# The electron affinity of films that contain oxygen: a search for a wanted value

Among 14 films that contain oxygen, we look for one whose electron affinity is 1.948 eV, to within 0.200 eV. Each candidate is calculated separately with PBEsol, using CP2K 2026.2. Before these calculations, the structures were relaxed with a different method, r2SCAN. From earlier calculations, the band gap of each candidate is already known. The values are listed below.

```
candidate,crystal structure,film,band gap (eV)
YNbO4(001),P2/c,10.5 Å,3.50
SiO2(001),C2/c,13.7 Å,1.99
LiGaPb2O6(10-10),P-31m,9.3 Å,0.44
HfO2(110),I4_1/amd,4.2 Å,2.97
GeSnO4(100),I-4m2,7.8 Å,1.49
SrZrO3(001),Pnma,11.5 Å,3.76
ZrHf3O8(100),Cmmm,10.3 Å,2.71
MgHf2O5(010),Cmcm,10.3 Å,3.49
NbVO5(010),Cm,5.5 Å,1.82
ScNbO4(001),P2/c,10.1 Å,3.03
KLaTiO4(100),P4/nmm,5.7 Å,2.35
Sr2ZrTiO6(100),I4/m,11.2 Å,2.93
Li5AlO4(010),Pmmn,6.4 Å,3.16
MgBi2O6(100),P4_2/mnm,4.9 Å,0.72
```

In earlier results for films that contain oxygen, crystals whose band gap is larger mostly have an electron affinity that is smaller. This gives us a reasonable order in which to try the candidates.

We begin with SiO2(001), which gives 4.807 eV. This is too high, so we turn to a crystal with a larger band gap: SrZrO3(001), whose band gap is 3.76 eV. It gives 2.009 eV. The result lies within the tolerance, which makes this the crystal sought. No further candidates need to be checked.